## Locating the pressure at which Cu5Br4F (I4/mmm) reaches the wanted density

This search fixes the pressure for which Cu5Br4F (I4/mmm) reaches a density of 6.3 g/cm³, give or take 0.1 g/cm³. Calculations: r2SCAN, GPAW 26.7.0. The setup allows runs at 0, 3, 6 and 9 GPa and at no other settings.

Starting point 0 GPa. Result: 5.8 g/cm³. The current value is too low. Because pressure raises the density, the search continues with 3 GPa and gets 6.1 g/cm³.

From the last two runs a straight line gives roughly 5.0 GPa. We take 6 GPa as the nearest setting. Result: 6.3 g/cm³. This meets the target of 6.3 g/cm³, so no further runs are needed.